To find where the electron affinity of MgTe (wurtzite) equals 3.149 eV within 0.010 eV, we vary the thickness of a film with (10-10) faces and calculate each setting with HSE06@PBE in GPAW. The structures come from a prior relaxation with PBE. We compute this quantity only at 4, 8, 12 and 16 Å.

A first calculation at 12 Å gives 3.121 eV. A second run at 4 Å gives 2.716 eV. It is needed because the first value is too low and one run does not show which way to move.

We reverse direction and run at 16 Å, because the last step led away from the target, and obtain 3.148 eV. The result meets the tolerance, and no further runs are needed.